**Search for the biaxial strain in the (0001) plane that gives ZnSiN2 (P3m1) the wanted volume per atom**

At which biaxial strain in the (0001) plane does the volume per atom of ZnSiN2 (P3m1) reach 11.019 Å³, within 0.020 Å³? This was determined with PBE calculations in VASP 6.6.1. Only the settings 0, +0.75, +1.5 and +2.25 % were accessible in the calculations.

A value of 11.160 Å³ is obtained in the first run, at +2.25 %.

The value obtained so far is too high. Since stretching a crystal usually gives it more volume, the next run uses +1.5 %, which gives 11.031 Å³.

That is close enough to 11.019 Å³, and the search concludes after two runs.